## Matching a target defect formation energy among point defects in crystals that contain nitrogen

The search looked for a defect formation energy of 5.728 eV, within 0.200 eV, among 11 point defects in crystals that contain nitrogen. Each candidate was calculated in turn in VASP at the r2SCAN level.

The following table lists the outward shift of the neighbours of every candidate, as obtained in earlier calculations.

```
candidate  crystal structure                                             defect  mean outward shift of neighbours (Å)
ZrHfCN                  P3m1                        N vacancy, cell of 35 atoms                                  0.06
AlBN2                    R3m                       Al vacancy, cell of 27 atoms                                  0.03
HfTi5N6                 P2/m          N vacancy (site 3 of 4), cell of 23 atoms                                  0.06
TaNb3N4                P-6m2  Ta-on-Nb antisite (site 2 of 2), cell of 32 atoms                                 −0.01
Ca6SiBiN2              Fm-3m                       Ca vacancy, cell of 39 atoms                                  0.15
AlGaPN                  P3m1                        N vacancy, cell of 35 atoms                                  0.03
ScAlN2                P4/mmm                       Al vacancy, cell of 31 atoms                                  0.23
Ta3Nb2CN4               P3m1          N vacancy (site 4 of 4), cell of 39 atoms                                  0.02
HfTi2CN2                Imm2          N vacancy (site 2 of 2), cell of 29 atoms                                  0.07
ZrTiCN                   R3m                       Ti vacancy, cell of 27 atoms                                  0.14
YSc2In3N6                 Cm         Sc vacancy (site 1 of 2), cell of 23 atoms                                  0.17
```

Among point defects in crystals that contain nitrogen, a larger outward shift of the neighbours had mostly gone with a higher defect formation energy in earlier results. The choice was guided by this. For the first candidate, the N vacancy in Ta3Nb2CN4, the result was 4.298 eV. To raise the value, the N vacancy in ZrHfCN was calculated next, its outward shift of the neighbours being 0.06 Å and thus larger. The result was 2.879 eV. The N vacancy in ZrHfCN went against the expected trend, moving away from the target, which showed that more than the outward shift of the neighbours mattered. A candidate with a larger outward shift of the neighbours was needed because the result was too low. The Ti vacancy in ZrTiCN, with 0.14 Å, gave 5.778 eV. The search ended here, since this was the crystal that had been sought.